**Which of the crystals of space group I-42m reaches the target maximum zone-centre phonon frequency without LO shift**

We ask which of 11 crystals of space group I-42m has a maximum zone-centre phonon frequency without LO shift of 317.10 cm⁻¹, within 30.00 cm⁻¹, and calculate the maximum zone-centre phonon frequency without LO shift one candidate at a time with MACE-MPA-0 in MACE.

Each candidate already has a calculated mean nearest-neighbour distance, shown in the table.

```
candidate,mean nearest-neighbour distance (Å)
NaLaZr2O6,2.20
Mn2InCuTe4,2.69
NaLaHf2O6,2.18
Cu3BiO4,2.05
GaTlCu2S4,2.36
Ga4Sn3Pb,2.88
NaLaTi2O6,2.08
KLaSn2O6,2.19
ScAl2InO6,1.94
SrMgTi2O6,2.05
ZrNb2GeO8,1.95
```

The search draws on earlier results for crystals of space group I-42m, in which the maximum zone-centre phonon frequency without LO shift is mostly lower where the mean nearest-neighbour distance is larger. For NaLaTi2O6, the first candidate, we obtain a maximum zone-centre phonon frequency without LO shift of 806.59 cm⁻¹. Too high. The next candidate, Mn2InCuTe4, has a larger mean nearest-neighbour distance (2.69 Å) and yields 173.48 cm⁻¹. Since the value lies below the target, we choose a smaller mean nearest-neighbour distance and calculate GaTlCu2S4 (2.36 Å), which gives 297.37 cm⁻¹. That matches the target of 317.10 cm⁻¹, and the search stops after three runs.